The question here is the biaxial strain in the (001) plane at which ZnTe (zinc blende) attains a band gap of 2.233 eV, within 0.020 eV, and it is answered by calculations with G0W0@PBEsol in VASP. Structural relaxation preceded these calculations and was done with PBEsol. Runs could be performed at 0, +1, +2 and +3 % and at no other settings.

The first run, at +2 %, gives 2.025 eV.

Since the value is too low and a single run gives no direction, a second one follows at +3 %, yielding 1.926 eV.

A straight line through the last two runs reaches the target at about −0.1 %. The nearest available setting is 0 %, which gives 2.235 eV.

That result is within the tolerance, and no further runs were needed.